**Finding the strain along [1-100] under uniaxial stress that gives a target band gap for NaS (P-62m)**

Question: at what strain along [1-100] under uniaxial stress does the band gap of NaS (P-62m) reach 0.764 eV, within 0.004 eV? I answered this with PBE calculations in VASP. Only -3, -2, -1 and 0 % can be run, and nothing in between.

A first run at 0 % yields 0.849 eV. Result of the first run is too high, and it was taken at the outermost setting. The search therefore continues on the only side left, with -1 %, giving 0.824 eV. A straight line through the last two runs hits the target at about -3.4 %. The nearest available setting is -3 %, which gives 0.766 eV. The target was 0.764 eV, and this result is within the tolerance, which ends the search.